Calculations with PBEsol in VASP 6.6.1 were used to determine at which biaxial strain in the (001) plane the band gap of Sc2Si2O7 (C2/m) came to 4.44 eV, within 0.01 eV. Only the settings -2, -1, 0, +1 and +2 % were available for the runs.

The search began at 0 %, which gave 4.39 eV. The value lay below the target, but one run did not indicate the direction of change. A second run at +2 % gave 4.31 eV. A straight line through the last two runs reached the target at about -1.3 %. The nearest available setting was -1 %, which gave 4.42 eV. A linear estimate from the last two runs put the target at about -1.5 %, so the next run was made at the nearest available setting, -2 %. It gave 4.44 eV. This was within the tolerance, and the search ended there.

The runs were recorded as follows, listed in the order of execution.

| strain (%) | band gap (eV) |
|---|---|
| 0 | 4.39 |
| 2 | 4.31 |
| -1 | 4.42 |
| -2 | 4.44 |